This search concerns GaInS2 (P-6m2). We want the biaxial strain in the (0001) plane at which its maximum zone-centre phonon frequency without LO shift is 322 cm⁻¹, within 2 cm⁻¹. All runs use PBE+D3(BJ) in VASP. The available settings are 0, +1.5, +3 and +4.5 %. No other values can be used.

The search starts at 0 %, with a result of 332 cm⁻¹.

The first setting was at the edge of the range. Its result is too high. The remaining settings all lie on one side of it. Next comes +1.5 %, which gives 323 cm⁻¹. This is close enough to 322 cm⁻¹. We stop after two runs.